## Screening crystals of 5 elements for a target effective hole mass

The question is which of 12 crystals of 5 elements has an effective hole mass of 0.5 mₑ, within 0.1 mₑ. I calculate the effective hole mass with r2SCAN in GPAW, one candidate at a time.

From earlier calculations I already have the band gap of every candidate. They are listed here.

| candidate | structure | band gap (eV) |
|---|---|---|
| Mg2ZnCdSe2S2 | C2/m | 1.11 |
| ZrSi2SnSO7 | Cm | 2.33 |
| VPb2Se2ClO8 | P2_1 | 1.53 |
| BaSrTiSnO6 | Pmmm | 3.17 |
| LaTiAlPbO6 | F-43m | 2.89 |
| TiGeSn2Se4S4 | C2 | 1.35 |
| LaHfAlPbO6 | F-43m | 3.68 |
| Al3GaIn2SbAs5 | Cm | 1.04 |
| ZnCd3TeSe2S | Cm | 1.04 |
| K2SnBiAsS6 | P3 | 1.46 |
| YTaSiGeO8 | I-4m2 | 3.91 |
| Zn3CdTeSe2S | Cm | 1.33 |

Earlier results for crystals of 5 elements show that those with a larger band gap mostly have a larger effective hole mass. I used this to guide the choice. The first calculation, for BaSrTiSnO6, gives an effective hole mass of 1.1 mₑ. That is too high, so the next candidate should have a smaller band gap. I chose ZrSi2SnSO7, whose band gap is 2.33 eV. It gives 1.4 mₑ. This is against the rule of thumb: ZrSi2SnSO7 lies further from the target than before. Other factors besides band gap play a part, so I keep searching. Since the result is above the target, I picked a crystal with a smaller band gap: K2SnBiAsS6, at 1.46 eV. It gives 1.1 mₑ. Above the target, so next comes Al3GaIn2SbAs5, whose band gap is smaller at 1.04 eV. It gives 0.2 mₑ. A straight line through the last two results puts the target at a band gap of about 1.18 eV. Of the remaining candidates, Mg2ZnCdSe2S2 comes nearest (1.11 eV), and it gives 0.5 mₑ. Mg2ZnCdSe2S2 reaches 0.5 mₑ, close enough to 0.5 mₑ, and ends the search.